Picking a crystal by its maximum atomic spin moment among films with (110) faces

Take 15 films with (110) faces. We're looking for a maximum atomic spin moment of 1.95 μB, to within 0.10 μB. We compute one candidate at a time, with PBE in Quantum ESPRESSO 7.5. Earlier calculations gave the density of states near the Fermi level for every candidate. The table lists them.

| candidate | crystal structure | film | DOS within 0.2 eV of the Fermi level (states/eV per atom) |
|---|---|---|---|
| MnFeCoPt(110) | P4mm | 4.1 Å | 0.6 |
| Ni5Pt2(110) | – | 9 Å, Pt at the surface | 1.7 |
| CoNi2Cu3(110) | Pmmm | 6.2 Å | 1.0 |
| Fe3Ni2(110) | I4/mmm | 5.3 Å | 1.1 |
| MnAl2Cu(110) | P4/mmm | 4.0 Å | 0.5 |
| Ni2CuIr(110) | Pmmm | 6.4 Å | 1.6 |
| MnCo2Au(110) | Pmm2 | 4.3 Å | 1.0 |
| NiPdPt2(110) | Pmmm | 6.7 Å | 1.8 |
| TiCo(110) | CsCl type | 12.7 Å | 0.8 |
| NiPt(110) | P4/mmm | 9.6 Å | 1.6 |
| FeCo2Ni2(110) | I4/mmm | 7.0 Å | 1.2 |
| Ni3Pt2Si(110) | – | 12 Å, Si at the surface | 1.1 |
| MnGaNiAg(110) | P4mm | 8.1 Å | 0.7 |
| MnNi(110) | CsCl type | 8.3 Å | 0.6 |
| Co(110) | fcc | 11.2 Å | 1.2 |

In films with (110) faces, earlier results link the two the other way round. A higher density of states near the Fermi level mostly means a smaller maximum atomic spin moment. We let that steer the choice.

The first run is Ni3Pt2Si(110), and it gives 0.61 μB.

Too low. So next we want a lower density of states near the Fermi level. That's MnGaNiAg(110), at 0.7 states/eV per atom. It gives 3.82 μB.

The value is too high, so we move to a higher density of states near the Fermi level. We take CoNi2Cu3(110) (1.0 states/eV per atom) and get 1.87 μB.

This crystal fits. The search ends here.